Selecting among crystals that contain manganese by density

This section looks for one among 9 crystals that contain manganese with a density of 7.637 g/cm³, within 0.100 g/cm³. Candidates are calculated one at a time with PBE+D3(BJ) in VASP 6.6.1. The mean atomic mass is already known for all candidates. It is given in the table below.

| candidate | structure | mean atomic mass (u) |
|---|---|---|
| CaMn2P2 | P-3m1 | 42.38 |
| MnO2 | C2/m | 28.98 |
| MnO | wurtzite | 35.47 |
| MnO | rock salt | 35.47 |
| Mn3AgN | Pm-3m | 57.34 |
| VMn | CsCl type | 52.94 |
| MnPt | P4/mmm | 125.01 |
| MnS | rock salt | 43.50 |
| MnCl2 | R-3m | 41.95 |

The choice is guided by earlier results. For crystals that contain manganese, those with a higher mean atomic mass mostly show a higher density.

The first candidate is MnS. Its density comes out as 4.566 g/cm³. The result is too low. The next candidate is Mn3AgN, with a higher mean atomic mass of 57.34 u. It gives 7.709 g/cm³. This crystal fits. Two runs were made in all.